Heat capacity at 300 K among crystals of space group R-3m

The aim is to find, among 9 crystals of space group R-3m, one with a heat capacity at 300 K of 16.37 J/(K·mol of atoms) within 0.30 J/(K·mol of atoms). Candidates are calculated one after the other with PBEsol in VASP.

The table below gives the known mean atomic mass of every candidate.

```json
[
  {"candidate": "ZrV2B6", "mean atomic mass (u)": 29},
  {"candidate": "CsYS2", "mean atomic mass (u)": 71},
  {"candidate": "RbScSe2", "mean atomic mass (u)": 72},
  {"candidate": "TaNb2B6", "mean atomic mass (u)": 48},
  {"candidate": "NaYS2", "mean atomic mass (u)": 44},
  {"candidate": "RbYS2", "mean atomic mass (u)": 60},
  {"candidate": "TaAl2B6", "mean atomic mass (u)": 33},
  {"candidate": "Ba2BrN", "mean atomic mass (u)": 92},
  {"candidate": "KYS2", "mean atomic mass (u)": 48}
]
```

Since earlier results for crystals of space group R-3m mostly pair a higher mean atomic mass with a higher heat capacity at 300 K, the candidates are chosen accordingly. For the first candidate, CsYS2, the heat capacity at 300 K comes out as 23.98 J/(K·mol of atoms). Being above the target, this calls for a lower mean atomic mass. TaAl2B6, at 33 u, gives 16.17 J/(K·mol of atoms). With a result inside the tolerance, this is the crystal sought, found after two runs.